Volume per atom of BiVO4 (I4_1/amd) as a function of strain along [001] under uniaxial stress

Target: a volume per atom of 14.384 Å³ ± 0.004 Å³ for BiVO4 (I4_1/amd). Setting varied: strain along [001] under uniaxial stress. Method: HSE06 in VASP 6.6.1. Runs are available only at 0, +0.75, +1.5 and +2.25 %.

Run 1 at 0 %: 14.298 Å³. The result so far is too low. Since stretching a crystal usually gives it more volume, the next run uses +0.75 %, which gives 14.327 Å³.

From the last two runs, a straight line places the target at roughly +2.22 %, so the nearest available setting, +2.25 %, is run next and gives 14.385 Å³. This is within the tolerance, and the search ends.